Tuning the mean nearest-neighbour distance of SrTiO3 (cubic perovskite) by strain along [001] under uniaxial stress

We determine the strain along [001] under uniaxial stress at which the mean nearest-neighbour distance of SrTiO3 (cubic perovskite) reaches 2.106 Å, within 0.001 Å, using AM05 calculations in SIESTA 5.4.2. Calculations are available only at -1.5, -1, -0.5 and 0 %.

We begin at 0 %, which gives 2.114 Å. The value so far is too high. Since stretching a crystal usually moves its atoms apart, the next run used -0.5 %, which gave 2.110 Å. The linear estimate from the last two runs places the target near -1.00 %. We run at -1 %, the closest available setting, and obtain 2.106 Å. The target of 2.106 Å is thus met within the tolerance, and the search stops here.